For ZrTiN2 (P4/mmm) we search for the biaxial strain in the (001) plane that gives a Fermi velocity of 7.306 ×10⁵ m/s within 0.004 ×10⁵ m/s. Each run is an LAK calculation in VASP 6.6.1. Calculations can be done at -2.4, -1.6, -0.8 and 0 %, and at no other setting.

Starting point: 0 %, which gives 7.227 ×10⁵ m/s. The first run sat at one end of the available range and came out too low, so only settings on one side remain. The next run uses −0.8 % and gives 7.264 ×10⁵ m/s. A straight line through the last two runs reaches the target at about −1.71 %. The nearest setting we can use is −1.6 %, and it gives 7.294 ×10⁵ m/s. Right direction, too small a step. So we continue to −2.4 % and get 7.307 ×10⁵ m/s. This is within the tolerance, and the search is complete after four runs. If we interpolate between the runs, the setting for exactly 7.306 ×10⁵ m/s comes out near −2.338 %.